We searched for the strain along [001] under uniaxial stress at which the uniaxial stress of NaAlH2CO5 (Imma) equals 1.33 GPa to within 0.10 GPa. All runs used PBEsol as implemented in VASP. Only the settings -2, -1, +1 and +2 % can be computed.

The initial run at -1 % resulted in -0.71 GPa.

So far the result is too low. It is known that more stretching needs more tensile stress. The search therefore moves to +2 %. There the value is 1.38 GPa. This meets the tolerance. In total, the search required two runs.